The aim is to find the shear strain between [010] and [001] at which the mean nearest-neighbour distance of Si3SnO8 (Cmmm) equals 1.7951 Å, within a tolerance of 0.0005 Å. The calculations use r2SCAN in VASP 6.6.1. The set of settings at which calculations were possible is limited to 0, +1.12, +2.25 and +3.38 %.

At +1.12 %, the initial run yields 1.8014 Å. The result exceeds the target, but one run alone does not show which way to move. A second run at 0 % gives 1.8047 Å.

The last two results, joined by a straight line, indicate a setting of about +3.3 %. The next run uses the closest available value, +3.38 %, and gives 1.7954 Å. This value meets the target of 1.7951 Å within the tolerance, so no further runs are required.